Screening crystals that contain vanadium for a target band gap

Task: find which of 15 crystals that contain vanadium has a band gap of 4.2 eV, within 0.2 eV. Band gap is calculated one candidate at a time with G0W0@PBE in VASP 6.6.1. The calculations used structures previously relaxed with PBEsol. Candidates and their mean atomic mass, known beforehand:

| candidate | structure | mean atomic mass (u) |
|---|---|---|
| VCoSi | half-Heusler | 45.99 |
| VBO4 | I-4 | 20.96 |
| VFeSb | half-Heusler | 76.18 |
| Li2TaVO6 | R3 | 34.18 |
| VGaO4 | Cmmm | 30.78 |
| Li2VBiO6 | R3 | 36.98 |
| VTl3SeS3 | R3m | 104.90 |
| LaV2InO8 | I-4m2 | 40.30 |
| V2AgHO6 | R3 | 30.68 |
| V2Co2SiGe | P-4m2 | 53.41 |
| BiVO4 | I4_1/a | 53.99 |
| Na3VO4 | I-42m | 22.99 |
| VCu3S4 | P-43m | 46.23 |
| Li4VInO6 | Cm | 24.13 |
| LiVCu2S4 | P-42m | 39.15 |

Earlier results for crystals that contain vanadium mostly pair a higher mean atomic mass with a smaller band gap. The next candidate is chosen on that basis.

The search starts with Li4VInO6: band gap is 5.1 eV. The result is above target. Next is Li2TaVO6, with a higher mean atomic mass of 34.18 u, giving 4.1 eV. Li2TaVO6 yields 4.1 eV and satisfies the target of 4.2 eV.